To find the share of As replaced by Sb that gives ZnGaAsS (R3m) a mean nearest-neighbour distance of 2.4041 Å within 0.0030 Å, I ran PET-OMat-S calculations in UPET 0.3.1. The available settings for runs are 0, 33.3, 66.7 and 100 %, and no others.

I started at 100 %, which gives 2.4642 Å.

With the first run at the limit of the range giving a value that was too high, every remaining setting lies on one side of it. Next in line was 66.7 %, which gave 2.4426 Å.

The linear estimate from the last two runs is about 7 %. The closest setting available is 0 %, giving 2.4057 Å.

This lies within the tolerance of the target, which ends the search.